# Finding the biaxial strain in the (0001) plane at which GaBAs2 (R3m) reaches a given volume per atom

We want to find the biaxial strain in the (0001) plane that brings the volume per atom of GaBAs2 (R3m) to 18.40 Å³, with a tolerance of 0.06 Å³, using PET-OMAD-S calculations in UPET. The setting cannot be varied freely here, because results can be obtained at -1.5, 0, +1.5 and +3 % and at no other values.

We begin at +3 % and obtain 18.80 Å³. At this stage the value is too high. It is known that stretching a crystal usually gives it more volume, and so the setting 0 % should bring the value closer to the target. The run gives 17.96 Å³.

The straight line through the two latest runs meets the target at about +1.6 %. Taking the nearest available setting, +1.5 %, we find 18.38 Å³. This falls within the tolerance, and with it the search ends after three runs in all.